### Screening crystals of space group Cmcm for a target formation energy

The search covers 13 crystals of space group Cmcm, with the goal of a formation energy of −0.636 eV/atom within 0.100 eV/atom. One candidate at a time is calculated with r2SCAN, run in VASP. For all candidates, the mean atomic mass is known in advance, as shown below.

```
candidate   mean atomic mass (u)
BaPdS2O                     64.8
KAuS                        89.4
MgVO3                       24.6
Zr2HfAlN                    80.4
Re3C                       142.7
BiCN2F                      53.6
CuAgSe                      83.5
CrPO4                       24.5
CsAg2BrCl2                  83.2
CrNO4                       21.7
BaAsF                       77.1
NaTaO3                      50.4
CaBi2                      152.7
```

The search is guided by a trend seen in earlier results for crystals of space group Cmcm, where a higher mean atomic mass mostly comes with a higher formation energy. The first calculation, for BaAsF, yields a formation energy of −2.614 eV/atom. Since the last result is too low, CaBi2 is chosen next for its higher mean atomic mass of 152.7 u. The calculation gives −0.615 eV/atom. This crystal meets the requirement, and the search is complete after two runs.